Crystals of space group Pm-3m: matching a target shear modulus

The task is to find which of 13 crystals of space group Pm-3m has a shear modulus of 50 GPa, within 2 GPa. The shear modulus is calculated for one candidate at a time, with PBEsol in VASP.

Earlier calculations give the volume per atom of each candidate. The table lists them.

\begin{tabular}{lr}
\hline
candidate & volume per atom (Å³) \\
\hline
Li8Te3S & 20.375 \\
K3NaH4 & 20.186 \\
Al8Pt5Ru3 & 13.716 \\
Lu3TiH8 & 9.293 \\
Na4HCl3 & 20.832 \\
KAg3Br4 & 25.130 \\
Mg8SiSn3 & 24.360 \\
Pt4Se3S & 17.155 \\
Ce3InO & 22.277 \\
Mg3AsH3 & 16.798 \\
Y3AlN4 & 13.244 \\
KLi3Br4 & 25.015 \\
Ag3IO & 18.756 \\
\hline
\end{tabular}

Earlier results for crystals of space group Pm-3m show a trend. Those with a larger volume per atom mostly have a lower shear modulus. This guides the choice. The rule applies only to crystals of space group Pm-3m.

1. First candidate: Na4HCl3. The calculation gives 16 GPa.
2. This lies below the target. The search moves to a smaller volume per atom. The candidate is Mg3AsH3 (16.798 Å³), and it gives 35 GPa.
3. Linear estimate: the target lies at a volume per atom of about 13.613 Å³. Among those left, Al8Pt5Ru3 is closest, with 13.716 Å³. It gives 48 GPa.

The match is found. The search ends here, after three runs.